Which biaxial strain in the (001) plane gives TiSi2O6 (C2) the in-plane stress we want?

The task is to find the biaxial strain in the (001) plane at which TiSi2O6 (C2) has an in-plane stress of -0.460 GPa, within 0.090 GPa. I use PBEsol in VASP 6.6.1 for the calculations. Keep in mind that the calculations cover just -1.6, -0.8, +0.8 and +1.6 %. Values in between were not computed.

I begin with +1.6 %, which yields 0.974 GPa. The current result is too high. I use the fact that more stretching needs more tensile stress to choose the side, and run -0.8 %. The result is -0.431 GPa. That meets the target: at -0.8 %, the result is -0.431 GPa, after two runs in total.